Target: a volume per atom of 10.33 Å³, with a tolerance of 0.60 Å³, from a pool of 12 crystals of two elements. We calculate candidates one by one with PBE+D4 in VASP 6.6.1. Here is the mean atomic mass of every candidate, which we know beforehand.

| candidate | structure | mean atomic mass (u) |
|---|---|---|
| CdO | rock salt | 64.2 |
| GaAs | zinc blende | 72.3 |
| YSb | rock salt | 105.3 |
| CS2 | Cmce | 25.4 |
| SiO2 | P4_12_12 | 20.0 |
| TlCl | CsCl type | 119.9 |
| GdIn3 | Cu3Au type | 125.4 |
| MoTe2 | P6_3/mmc | 117.0 |
| Al2O3 | P-6m2 | 20.4 |
| SnCl | wurtzite | 77.1 |
| ZrB | P4/mmm | 51.0 |
| MoSe2 | P6_3/mmc | 84.6 |

In earlier results for crystals of two elements, the volume per atom was mostly larger where the mean atomic mass was higher. This tells us which candidate to try next.

Starting with MoTe2, we get 24.30 Å³. Above the target, so a lower mean atomic mass is next: Al2O3 with 20.4 u. Result: 10.35 Å³. The search stops with this crystal, since it is the one we were looking for.